Biaxial strain in the (001) plane needed for a target volume per atom in Rb2S (antifluorite)

Goal: find the biaxial strain in the (001) plane at which Rb2S (antifluorite) has a volume per atom of 39.0 Å³, within 0.1 Å³. We use PBE+D3(BJ) calculations in VASP 6.6.1. The data set covers -1.6, -0.8, 0, +0.8 and +1.6 % and no other settings.

We start at 0 %. This gives 38.2 Å³. The last value was too low. It is known that stretching a crystal usually gives it more volume. The next run therefore uses +1.6 %, and the result is 39.0 Å³. The result is within the tolerance, so no further run is needed.